## The biaxial strain in the (0001) plane at which MgZnO2 (R-3m) reaches a target bulk modulus

Using PBEsol in Quantum ESPRESSO, we determine the biaxial strain in the (0001) plane at which MgZnO2 (R-3m) attains a bulk modulus of 144.55 GPa, to within 2.00 GPa. We compute this quantity only at 0, +1.5, +3 and +4.5 %.

Starting at 0 %, we obtain a value of 172.69 GPa. The search starts at one end of the range, where the value turns out too high. The remaining settings all lie on one side, and the run with +3 % returns 144.03 GPa. This result lies within the tolerance, and the search ends. Between the runs, an interpolation gives exactly 144.55 GPa at roughly +2.95 %.